### The lattice parameter b of BaSe2 (C2/c) as a function of share of Se replaced by S

For BaSe2 (C2/c), which share of Se replaced by S brings the lattice parameter b to 4.6413 Å, give or take 0.0080 Å? We find out by running LDA in the unnamed plane-wave code. Keep in mind that the runs are limited to 0, 25, 62.5, 87.5 and 100 %.

A first run at 25 % comes out at 4.7604 Å. The value is too high, and one run alone does not show the direction, so we add a run at 0 %. Result: 4.7925 Å. The last step went the wrong way, and a run at 62.5 %, on the other side, gives 4.7023 Å. The direction was right, but we are not there yet. At 87.5 %, further on, we get 4.6578 Å. Drawing a straight line through the last two results, we expect the target at about 97 %. At 100 %, the nearest setting we can use, the result is 4.6366 Å. This is within the tolerance, and no further runs are needed.